The aim was to find, among 11 films with (010) faces, one whose electron affinity is 4.3 eV to within 0.1 eV, calculating candidates one after another with PBEsol in GPAW. The band gap of every candidate is available from earlier calculations and is collected here.

| candidate | crystal structure | film | band gap (eV) |
|---|---|---|---|
| Bi2O3(010) | P2_1/c | 8.1 Å | 2.353 |
| In3SbAsP(010) | Cm | 8.7 Å | 0.986 |
| CaZnF4(010) | Cmmm | 10.6 Å | 4.278 |
| BaSr4O5(010) | Immm | 7.8 Å | 2.192 |
| Bi3SbTe4Se2(010) | Cm | 8.6 Å | 0.454 |
| ZrTiO4(010) | P2_1/m | 5.8 Å | 4.051 |
| Cd2SnO4(010) | Pbam | 5.0 Å | 0.946 |
| Ge2SnSe3(010) | Cm | 8.0 Å | 0.750 |
| ZnCd3Te4(010) | Cm | 11.3 Å | 1.573 |
| ScInN2(010) | Pmmn | 4.6 Å | 1.302 |
| Na2CdCl4(010) | Pbam | 11.8 Å | 3.838 |

For films with (010) faces, earlier results show a smaller electron affinity mostly where the band gap is larger, so this trend guides the search.

We started with Ge2SnSe3(010), which gives 4.0 eV. Since the result is too low, we chose Bi3SbTe4Se2(010), whose band gap is smaller at 0.454 eV, and obtained 4.3 eV. This is within the tolerance, so the crystal sought has been found after two runs.